## Selection of crystals of space group P31m by shear modulus

Among 10 crystals of space group P31m, one with a shear modulus of 104 GPa, within 3 GPa, was sought. Each candidate was calculated in turn with PET-MAD-S 1.6 in UPET.

The volume per atom of each candidate was known from earlier calculations and is listed below.

| candidate | volume per atom (Å³) |
|---|---|
| Al5GaAs6 | 22.93 |
| Al5GaSb6 | 29.44 |
| Zn6Te3Se2S | 25.05 |
| GaIn2B3P3N3 | 13.15 |
| Al6Sb3As2P | 25.72 |
| Al6Sb3AsP2 | 25.27 |
| Al5GaN6 | 10.58 |
| Al5GaP6 | 20.54 |
| TiMoC | 12.65 |
| Zn3Hg3Te5Se | 30.86 |

The choice of the next candidate was guided by earlier results for crystals of space group P31m: in these, a larger volume per atom was mostly found together with a lower shear modulus.

The search began with Al6Sb3AsP2, whose shear modulus came out as 33 GPa. The value fell short of the target, so the search moved to a smaller volume per atom, taking Al5GaN6 (10.58 Å³). It gave 124 GPa. The straight line through the two latest results met the target at a volume per atom of about 13.81 Å³, and GaIn2B3P3N3, at 13.15 Å³, was the nearest candidate left. It gave 74 GPa. A linear estimate from the last two results placed the target near a volume per atom of 11.61 Å³. The closest remaining candidate was TiMoC, at 12.65 Å³, which gave 104 GPa. This crystal met the target of 104 GPa and was therefore the one sought.